We determine the biaxial strain in its plane at which ZrSn3S8 (single layer) has a minimum direct gap of 1.952 eV. The tolerance is 0.010 eV. Calculations use HSE06 as implemented in VASP. The geometries come from an earlier relaxation with r2SCAN. Calculations are available only at -2.4, -1.2, 0, +1.2 and +2.4 %.

Our first run uses 0 % and returns 2.082 eV. The result lies above the target. A second run at -1.2 % is needed to find the direction. It yields 2.119 eV. The previous step increased the distance to the target. We therefore try +2.4 % on the other side. The result is 1.955 eV. The target, 1.952 eV, is thus met within the tolerance. In total the search took three runs.